The question is which of 13 crystals that contain lead reaches an elastic constant C33 of 72.9 GPa, give or take 9.0 GPa. Each candidate gets its own PET-OMat-S calculation in UPET 0.3.1. Let's start from what we have: the mean nearest-neighbour distance of every candidate, known from earlier calculations.

<table>
<tr><th>candidate</th><th>mean nearest-neighbour distance (Å)</th></tr>
<tr><td>Si3Pb3N8 (P-6)</td><td>1.87</td></tr>
<tr><td>SiPb3Se (P3m1)</td><td>2.89</td></tr>
<tr><td>Ca2PbN2 (I4/mmm)</td><td>2.32</td></tr>
<tr><td>VGaPb2O6 (P4/mmm)</td><td>2.08</td></tr>
<tr><td>Si4PbC5 (I-4m2)</td><td>1.94</td></tr>
<tr><td>Si3GePb2 (P-6m2)</td><td>2.52</td></tr>
<tr><td>CuPb2S3 (P-6)</td><td>2.41</td></tr>
<tr><td>CdPb4Te4S (R3m)</td><td>3.14</td></tr>
<tr><td>NbAlPb2O6 (P4/mmm)</td><td>2.11</td></tr>
<tr><td>CdPb2Te2Se (P-3m1)</td><td>3.10</td></tr>
<tr><td>CoPb2 (I4/mcm)</td><td>2.88</td></tr>
<tr><td>IrPb (NiAs type)</td><td>2.81</td></tr>
<tr><td>Ge2SnPb2C (I-4m2)</td><td>2.54</td></tr>
</table>

So to pick the next candidate, we lean on what earlier results show for crystals that contain lead: those with a larger mean nearest-neighbour distance mostly have a lower elastic constant C33.

1. We start with Ca2PbN2, and its elastic constant C33 comes out at 152.1 GPa.
2. The value being too high, the search turns to Ge2SnPb2C, which has a larger mean nearest-neighbour distance (2.54 Å). Its calculated value is 66.8 GPa.

So this is the crystal we were looking for.